The task is to find the strain along [11-20] under uniaxial stress at which the transverse strain of NbB2 (P6/mmm) reaches -0.27 %, to within 0.05 %. Calculations with PET-MAD-S 1.6 in UPET 0.3.1 are used to answer it. For this study, calculations are possible at -2, -1, +1 and +2 % and at no other setting.

The initial run was made at -1 % and gave 0.23 %. The value so far is too high. Since a crystal that is stretched in one direction usually shrinks across it, the next setting is +1 %, on the side this indicates. It gives -0.24 %. The value falls within tolerance, which concludes the search after two runs.